The maximum zone-centre phonon frequency without LO shift of Na3BrCl2 (P-6m2) as a function of biaxial strain in the (0001) plane: locating the target

This part of the work searches over biaxial strain in the (0001) plane for Na3BrCl2 (P-6m2) until its maximum zone-centre phonon frequency without LO shift matches 250 cm⁻¹ to within 1 cm⁻¹, using PBEsol calculations in VASP. For now, the set of settings we can run is limited to -3, -1.5, 0, +1.5 and +3 %.

We started at 0 % and got 246 cm⁻¹. That is too low, and one run doesn't tell us which way to go, so we tried -3 % next. It gives 256 cm⁻¹. A linear estimate from the last two runs points to about -1.2 %. The nearest available setting is -1.5 %, and it gives 250 cm⁻¹. This is close enough to the target of 250 cm⁻¹, and we stop after three runs.

Here are all the runs so far, in the order they were made.

| strain (%) | max. phonon at Γ, no LO shift (cm⁻¹) |
|---|---|
| 0 | 246 |
| -3 | 256 |
| -1.5 | 250 |